Choice of pressure to reach a specified volume per atom for Ta2O5 (I4/mmm)

Using CP2K with PBE, a series of runs is made to locate the pressure at which the volume per atom of Ta2O5 (I4/mmm) matches 18.41 Å³ to within 0.04 Å³. Runs may be carried out at 0, 1.5, 3, 4.5 and 6 GPa, and at no other settings.

Starting at 0 GPa yields 18.79 Å³. The value so far is too high. Since pressure lowers the volume per atom, the next setting lies on the side this indicates, and 1.5 GPa gives 18.59 Å³. Fitting a straight line to the last two results puts the target at roughly 2.9 GPa. The closest setting that can be used is 3 GPa, and it gives 18.40 Å³. This falls within tolerance, so the search is complete after three runs.